**A crystal with a chosen substitution energy among silver-doped crystals**

There are 12 silver-doped crystals to choose from. We want one with a substitution energy of 4.58 eV, give or take 0.30 eV. We calculate one candidate at a time with r2SCAN in the unnamed plane-wave code.

For each candidate, the distance to the site's neighbours is already known from earlier calculations. The table shows these values.

```
candidate,crystal structure,defect,mean distance to neighbours (Å)
MgZnSe2,R3m,"Ag-doped, cell of 28 atoms",2.63
MgGeO3,R-3,"Ag-doped, cell of 40 atoms",2.24
MgWO4,P2/c,"Ag-doped, cell of 24 atoms",2.22
Si2GeO6,C2,"Ag-doped, cell of 36 atoms",1.99
In2AuSn2,C222,"Ag-doped, cell of 30 atoms",2.90
Cu3SbTe4,I-42m,"Ag-doped, cell of 32 atoms",2.74
Ru2B3,P6_3/mmc,"Ag-doped, cell of 40 atoms",2.28
In3Au4Sn3,P3m1,"Ag-doped, cell of 30 atoms",2.87
GaPt5P,P4/mmm,"Ag-doped, cell of 28 atoms",2.84
Ti2PdPt9,P4/mmm,"Ag-doped, cell of 24 atoms",2.81
CuInS2,I-42d,"Ag-doped, cell of 32 atoms",2.50
Pt2Si,I4/mmm,"Ag-doped, cell of 24 atoms",2.73
```

I used a trend from earlier results for silver-doped crystals. In these, a larger distance to the site's neighbours mostly comes with a lower substitution energy.

For Ag-doped Ti2PdPt9, the first candidate, we get 1.01 eV.

The value is too low, so the next crystal needs a smaller distance to the site's neighbours. We try Ag-doped Ru2B3 (2.28 Å) and get 4.45 eV.

This result is within the tolerance, so the search is over. This is the crystal we wanted.